For MoGe2 (I4/mmm), we search for the biaxial strain in the (001) plane that brings the in-plane stress to 1.808 GPa. A result within 0.400 GPa counts as a match. The method is PBEsol, and the program is CP2K. Only the following settings are possible for the runs: -1, -0.5, +0.5 and +1 %.

We start at -1 %. The result is -4.003 GPa. The value so far is too low. We know that more stretching needs more tensile stress. So the next run used -0.5 %. It gave -1.968 GPa. A straight line through the last two runs reaches the target at about +0.43 %. The nearest setting we can use is +0.5 %. It gives 1.858 GPa. This is within the tolerance, and the search is finished.